At which share of Nb replaced by Mo does the lattice parameter a of Ta2Nb2C3 (R3m) come to 5.347 Å, within 0.003 Å? This question is answered here with PBEsol calculations in the unnamed plane-wave code. Only the settings 0, 25, 50, 75 and 100 % were available for the runs.

Starting at 25 %, the calculation returns 5.378 Å. This is too high, and one run alone does not show which way to go, so a second run was made at 75 %, which gives 5.348 Å. That is within the tolerance, so this run concluded the search.